Identifying a crystal with a required transverse speed of sound among crystals that contain niobium

The aim of this search is to identify, among 11 crystals that contain niobium, one whose transverse speed of sound equals 2.0 km/s to within 0.1 km/s. Each candidate was calculated individually with MACE at the MACE-MPA-0+D3(BJ) level.

The following table lists, for each candidate, the volume per atom established in earlier calculations.

```
candidate	structure	volume per atom (Å³)
Li2NbBiO6	R-3	11.6
NbBiO4	P2/c	13.3
Lu3NbO7	Cmmm	12.8
Lu2TaNbO8	P2	11.8
NbAu3Te3Se	R3m	27.4
NbCu3Te3Se	R3m	24.4
NbAg3Te3Se	R3m	30.4
SrLi2TaNbO7	P4/mmm	12.0
NbP	I4_1md	15.1
CsLiNb2O6	R3	17.6
Li3TaNb2O9	Cm	12.7
```

Among crystals that contain niobium, a larger volume per atom has in earlier results mostly gone with a lower transverse speed of sound. The selection of candidates was guided accordingly. Starting with Lu2TaNbO8, the calculated transverse speed of sound is 2.7 km/s. As the result exceeds the target, we turned to CsLiNb2O6, whose volume per atom is larger (17.6 Å³). The calculated value is 2.3 km/s. Being above the target, this result points to a larger volume per atom. NbCu3Te3Se, with 24.4 Å³, was therefore calculated next and gives 1.9 km/s. The target of 2.0 km/s is met by NbCu3Te3Se, at 1.9 km/s, after three runs in total.